Among 11 crystals that contain ruthenium, we look for a degree of spin polarisation near the Fermi level of 29.9 %, with a tolerance of 2.0 %. The degree of spin polarisation near the Fermi level is calculated with PBEsol in VASP 6.6.1, one crystal after another.

Below, each candidate is shown with its mean atomic mass, which is known beforehand.

```
candidate     structure  mean atomic mass (u)
GdRu3        Cu3Au type                   115
Fe2CoRu          P4/mmm                    68
CeCoRu             Imma                   100
Ba2SrRuO6           R-3                    56
Co3Pd2RuSi3        Amm2                    64
Fe2Ni3Ru         P4/mmm                    65
CoAgPtRu           Pmmm                   116
AlRuBi2O6          C2/m                    64
CoRu             P4/nmm                    80
ScFe2RuO6            R3                    35
CoIr2Ru2            R3m                   129
```

In earlier results for crystals that contain ruthenium, a higher mean atomic mass usually came with a lower degree of spin polarisation near the Fermi level. The search makes use of this. The first candidate is Fe2CoRu, and its degree of spin polarisation near the Fermi level comes out as 13.8 %. This is too low, so we go to a crystal with a lower mean atomic mass: Ba2SrRuO6, whose mean atomic mass is 56 u. It gives 89.8 %. A straight line through the last two results puts the target at a mean atomic mass of about 65 u. Of the crystals left, Fe2Ni3Ru comes nearest, at 65 u, and gives 17.4 %. We need a higher value, so we choose Co3Pd2RuSi3 with its lower mean atomic mass of 64 u. It gives 30.2 %. This crystal meets the target of 29.9 %, so the search stops after four runs.